## Searching among crystals that contain indium for a chosen mean nearest-neighbour distance

This study searches among 11 crystals that contain indium for one with a mean nearest-neighbour distance of 2.486 Å, to within 0.040 Å, calculating candidates one by one with PBEsol in the unnamed code.

The mean atomic mass is already known for each candidate and is listed in the following table.

\begin{tabular}{lr}
\hline
candidate & mean atomic mass (u) \\
\hline
LiInO2 (R-3m) & 38.4 \\
Sc4Al2GaInN8 (P2/m) & 33.1 \\
AgInTe2 (R-3m) & 119.5 \\
ScInW2O8 (P-3m1) & 54.6 \\
AlIn5As2P4 (Cm) & 72.9 \\
In2BiBr (Imm2) & 129.6 \\
InAu6Sn (Fm-3m) & 176.9 \\
MgAlInO4 (R3m) & 32.9 \\
In3Sb2P (Imm2) & 103.2 \\
Y2Sc2InN5 (C2/m) & 45.3 \\
In3P2N (P3m1) & 70.1 \\
\hline
\end{tabular}

Earlier results for crystals that contain indium show that those with a higher mean atomic mass mostly have a larger mean nearest-neighbour distance. This trend guides the choice of the next candidate.

The first calculation, for AgInTe2, yields a mean nearest-neighbour distance of 2.938 Å. Since the last result is too high, In3P2N is chosen next for its lower mean atomic mass of 70.1 u. The calculation gives 2.352 Å. Joining the last two results with a straight line points to a mean atomic mass of about 81.4 u. Among those still untried, AlIn5As2P4 (72.9 u) is nearest, and its result is 2.484 Å. The result falls within the tolerance, so this crystal is the one sought, found after three runs.